The aim is the pressure that brings the volume per atom of CoNi2PdSi8 (Cm) to 13.123 Å³, within 0.020 Å³. Calculations with PBEsol in SIESTA answer this. Runs exist for 0, 1.5, 3 and 6 GPa and for no other setting.

The calculation at 0 GPa comes first and gives 13.594 Å³. The value so far is too high. Since pressure lowers the volume per atom, the next setting is 3 GPa, which gives 13.345 Å³. A straight line through the last two runs reaches the target at about 5.7 GPa. The nearest available setting, 6 GPa, gives 13.118 Å³. The result matches the target of 13.123 Å³ within tolerance, and no further runs are needed.